The strain along [001] under uniaxial stress at which Si3Ge2PbC2 (Pm) attains a prescribed density

The question is at which strain along [001] under uniaxial stress the density of Si3Ge2PbC2 (Pm) reaches 5.44 g/cm³, within 0.01 g/cm³. It is answered by calculations with PBE in VASP 6.6.1. At settings other than -1, 0, +1 and +2 %, no runs could be done.

The calculation at 0 % serves as a starting point and gives 5.47 g/cm³.

It is known that stretching a crystal usually lowers its density. With the current value too high, the search therefore moves to +1 %, where the result is 5.44 g/cm³. With this value the tolerance is met, and the search is complete.